Locating the biaxial strain in the (11-20) plane that sets the density of Na2Hf3Cl8 (R3m)

We searched for the biaxial strain in the (11-20) plane at which the density of Na2Hf3Cl8 (R3m) equals 4.619 g/cm³ to within 0.020 g/cm³. All runs used r2SCAN as implemented in VASP 6.6.1. The accessible settings are restricted to 0, +1.5, +3 and +4.5 %.

At 0 %, the first calculation gave 4.829 g/cm³.

So far the result is too high. It is known that stretching a crystal usually lowers its density. The search therefore moves to +3 %. There the value is 4.624 g/cm³.

This meets the tolerance. In total, the search required two runs.